**Tuning the band gap of ZrHf2Se6 (P-31m) by number of layers**

The band gap of ZrHf2Se6 (P-31m) is to reach 0.275 eV, within 0.009 eV, by a suitable choice of number of layers. Calculations with PBE+D3(BJ) in the unnamed plane-wave code find it. The search is restricted to 1, 2, 3 and 4 layers, since no other settings can be run.

The first run, at 2 layers, gives 0.351 eV. One run above the target fixes no direction, so a second is made at 3 layers, giving 0.304 eV.

The last step pointed the right way but stopped short. At 4 layers, further on, the result is 0.280 eV. Close enough to 0.275 eV, within the tolerance. Done.